The question here is at which share of Mg replaced by Ba the transverse speed of sound of MgO (rock salt) reaches 2.8 km/s, within 0.1 km/s. We answer it with PBEsol calculations in Quantum ESPRESSO. The available settings are limited to 0, 25, 75 and 100 %.

We start at 0 % and get 5.9 km/s. The first run already used a setting at one end of the range, and its result came out too high. That leaves only the settings on one side, so the next run uses 75 %, which gives 2.8 km/s. That is within the tolerance, so the search ends here.